We want the band gap of Ba3Ti2SnO9 (P4/mmm) to be 2.32 eV, within 0.01 eV, and vary the pressure to get there. The calculations use r2SCAN in VASP. Structural relaxation was done first, with PBE, and the calculations here were run on the resulting structures. The calculations are limited to 0, 4, 8 and 16 GPa, and no other settings are possible.

A first calculation at 0 GPa gives 2.10 eV. Next run: 4 GPa, which gives 2.16 eV. It was chosen because the first run used a setting at one end of the range and gave too low a value, so all remaining candidates lie on one side. A straight line through the last two runs reaches the target at about 14.7 GPa. The nearest available setting is 16 GPa, which gives 2.31 eV. That is close enough to the target 2.32 eV, and the search ends after three runs.